# Density of Ta8CN7 (Pm) as a function of strain along [100] under uniaxial stress

The question is which strain along [100] under uniaxial stress gives Ta8CN7 (Pm) a density of 12.50 g/cm³, allowing 0.01 g/cm³. It is settled by PBEsol calculations in VASP 6.6.1. The data cover the settings -3, -1.5, 0, +1.5 and +3 % and no others.

The search begins at 0 %, with a result of 12.63 g/cm³. The value so far is too high. Since stretching a crystal usually lowers its density, the next setting is +3 %, on the side this points to. It gives 12.50 g/cm³. That result meets the target of 12.50 g/cm³ within the tolerance, so no further runs are needed.